### Finding the pressure that gives GeC (wurtzite) a chosen band gap

At which pressure does the band gap of GeC (wurtzite) reach 3.295 eV? We allow a tolerance of 0.020 eV and find the answer with GFN1-xTB calculations in tblite 0.8.0. We cannot choose any setting we like here. The only ones we can run are 0, 1.5, 3 and 4.5 GPa.

Our first calculation is at 0 GPa, and the result is 2.984 eV.

A value that is too low at an extreme setting narrows the search a good deal: only the settings on one side are left. Following this, we move on to 3 GPa. The calculation gives 3.193 eV.

A straight line through the last two runs reaches the target at about 4.5 GPa. The nearest setting available is 4.5 GPa, and it gives 3.296 eV.

This is close enough to the target of 3.295 eV, so the search ends after three runs.